There are 9 crystals that contain titanium to choose from. The aim is a formation energy of -0.4802 eV/atom, within 0.0900 eV/atom. Candidates are calculated one after the other with PBEsol in VASP.

Earlier calculations give the mean nearest-neighbour distance for every candidate. The following table lists them.

| candidate | structure | mean nearest-neighbour distance (Å) |
|---|---|---|
| Ti5S4 | I4/m | 2.456 |
| Ti2TaVO8 | Pmmm | 1.968 |
| LaTi2RuO6 | Cm | 2.002 |
| HfTi3Ge4 | Pmmm | 2.624 |
| ZrTiNbN3 | P3m1 | 2.171 |
| Zr2HfTiO8 | R-3m | 2.126 |
| Ti3Ta2CN4 | Cm | 2.145 |
| CaTiAl2O6 | P4/mmm | 1.948 |
| Ti3Ag | I4/mmm | 2.776 |

Earlier results for crystals that contain titanium show a pattern. Those with a larger mean nearest-neighbour distance mostly have a higher formation energy. This guides the choice of candidates. A first calculation, for Zr2HfTiO8, gives a formation energy of -3.3803 eV/atom. Too low. We move to a larger mean nearest-neighbour distance and select HfTi3Ge4, with 2.624 Å. There the value is -0.5314 eV/atom. The result matches the target of -0.4802 eV/atom. This crystal is the one sought.